### Finding a target maximum zone-centre phonon frequency without LO shift among crystals that contain phosphorus

The task was to find a crystal with a maximum zone-centre phonon frequency without LO shift of 297 cm⁻¹, within 30 cm⁻¹, among 10 crystals that contain phosphorus. Calculations used LDA in VASP 6.6.1, one crystal after another.

The mean atomic mass was already known for every candidate. It is listed below.

```
candidate,structure,mean atomic mass (u)
GaB2PN2,I-4m2,25
NaCdP,P6_3mc,55
In5SbAs2P2,I-4m2,91
GaPO4,P3_121,27
AlGa4As3P2,R3m,59
Al2GaSbP2,P3m1,51
Al5SbAs3P,R3m,51
AgPN2,I-42d,42
AlB3As2P2,R3m,34
Ga4AsP3,P-4m2,56
```

We relied on a trend seen in crystals that contain phosphorus. Where the mean atomic mass was higher, the maximum zone-centre phonon frequency without LO shift was mostly lower. The next candidate was picked on that basis.

Al5SbAs3P was calculated first. The maximum zone-centre phonon frequency without LO shift was 432 cm⁻¹. Too high. The next candidate needed a higher mean atomic mass. AlGa4As3P2 had 59 u and gave 441 cm⁻¹. AlGa4As3P2 did not follow the rule. Its result moved away from the target. Mean atomic mass alone did not decide the outcome. We continued. To bring the value down, a crystal with a higher mean atomic mass is chosen: In5SbAs2P2, at 91 u. It gives 308 cm⁻¹. This crystal met the target of 297 cm⁻¹. The search ended.